AlN (wurtzite) and the strain along [11-20] under uniaxial stress needed for a target minimum direct gap

At which strain along [11-20] under uniaxial stress does the minimum direct gap of AlN (wurtzite) reach 4.229 eV, within 0.008 eV? Calculations with PBEsol in VASP 6.6.1 answer this. We can compute the crystal only at -2.4, -1.6, -0.8 and 0 %.

The search opens at 0 % with a result of 4.112 eV. The search starts at an extreme setting, and the value there is too low. That leaves only one direction to go. Setting -0.8 % comes next and yields 4.169 eV. A linear estimate places the target around -1.64 %. We take the nearest setting, -1.6 %, and obtain 4.225 eV. That is within the tolerance, so the search stops here.